## Protocol: the biaxial strain in the (100) plane needed for a target volume per atom of NaLiCr2F8 (Immm)

Aim: the biaxial strain in the (100) plane that brings the volume per atom of NaLiCr2F8 (Immm) to 12.16 Å³, within 0.02 Å³. Method: PBEsol in the unnamed code. I can run the calculations only at the following settings: 0, +0.8, +1.6 and +2.4 %.

The first run, at 0 %, gives 11.83 Å³.

The result so far is too low. Since stretching a crystal usually gives it more volume, I move to +1.6 %, which gives 12.15 Å³. With this the target is met, and I close the search after two runs.